The effective hole mass of InSe (single layer) as a function of the biaxial strain in its plane

For InSe (single layer), the aim is an effective hole mass of 3.1 mₑ, within 0.1 mₑ, and the quantity to be varied is the biaxial strain in its plane. The calculations were carried out at the PBE level in ABINIT. Calculations are, however, available only at -1.5, -0.75, 0, +0.75 and +1.5 %, so the answer must be drawn from these settings alone.

We begin at 0 %, which gives 3.9 mₑ. This is too high, and a single run does not show in which direction to proceed, so a second run is made at -0.75 %. It gives 4.0 mₑ. The last step went the wrong way, so the next run is at +0.75 %, on the other side. It gives 3.3 mₑ. On a linear estimate, the target should be met at approximately +1.18 %. The closest setting on offer is +1.5 %, and there the result is 2.8 mₑ. The available settings do not permit the target to be met. The results for +0.75 % and +1.5 %, which are neighbours, lie on either side of 3.1 mₑ, yet each misses it by more than the tolerance. +0.75 % gives the closest value, 3.3 mₑ. A straight line between the two results crosses the target at around +1.05 %.